Here we have 9 crystals that contain lead, and we want the one whose Young's modulus is 77.1 GPa, within 5.0 GPa. We'll compute Young's modulus candidate by candidate with SevenNet-l3i5 in SevenNet.

The table below collects the volume per atom of the candidates, as found in earlier calculations.

```
candidate	structure	volume per atom (Å³)
CdFeCoPb	P4mm	16.98
SiGePb2O8	Cmm2	11.61
SrRu2PbO6	Pmn2_1	12.66
Ba3PbO	Pm-3m	34.29
Ba2RuPbO6	P4/mmm	15.09
AlGa3Pb2O8	P1	15.53
TiAl2PbO6	P-3m1	11.68
Al2PbC2	P-3m1	14.79
GePb2C	Cm	25.94
```

So to pick the next candidate, we lean on what earlier results show for crystals that contain lead: those with a larger volume per atom mostly have a lower Young's modulus.

We begin with GePb2C and get a Young's modulus of 37.7 GPa.

Since the result is below the target, we pick CdFeCoPb with its smaller volume per atom of 16.98 Å³. That gives 52.4 GPa.

This is too low. A crystal with a smaller volume per atom is next. This is SrRu2PbO6, with a volume per atom of 12.66 Å³. It gives 140.9 GPa.

The linear estimate from the last two results says volume per atom should be about 15.77 Å³. We take AlGa3Pb2O8, with 15.53 Å³, the closest left, and get 78.4 GPa.

This one meets the target of 77.1 GPa within the tolerance, which makes it the crystal we were after.